We want the pressure at which SiSn (I-4m2) has a mean nearest-neighbour distance of 2.73 Å, to within 0.01 Å. To find it we run PBE in the unnamed code at several settings. The setup allows runs at 0, 1.5, 3 and 6 GPa and at nothing in between.

Our first setting is 0 GPa. It gives 2.79 Å. The current result is too high. It helps to recall that pressure usually brings the atoms closer together. Following that, we moved to 3 GPa, with a result of 2.75 Å. Right direction, too small a step. So we continue to 6 GPa and get 2.73 Å. This is within the tolerance, and the search is complete after three runs.